Finding the share of Se replaced by S that gives PbSe (single layer) a wanted lattice parameter a

Question: what share of Se replaced by S gives PbSe (single layer) a lattice parameter a of 4.25 Å, within 0.01 Å? Runs at several settings with PBEsol in GPAW 26.7.0 answer it. The available settings are 0, 25, 50, 75 and 100 %. Runs at other values are not possible.

Run 1 is at 25 %. It gives 4.29 Å. This is too high, and one run does not show which way to go, so a second run is made at 0 %. It gives 4.32 Å. A straight line through the last two runs reaches the target at about 58 %. The nearest available setting is 50 %, which gives 4.25 Å. Since this lies within the tolerance, the setting is accepted and the search ends.